Finding the biaxial strain in the (001) plane that gives Hf2Pd (I4/mmm) a chosen mean nearest-neighbour distance

At what biaxial strain in the (001) plane is the mean nearest-neighbour distance of Hf2Pd (I4/mmm) equal to 2.8966 Å, within 0.0005 Å? PBE calculations in CP2K give the answer. The search is limited to -1, -0.5, 0, +0.5 and +1 %, as runs at other settings are not possible.

First run: 0 %, result 2.8899 Å. The value so far is too low. Since stretching a crystal usually moves its atoms apart, the next setting is +1 %. It gives 2.8963 Å. This is within the tolerance of the target, so the search ends.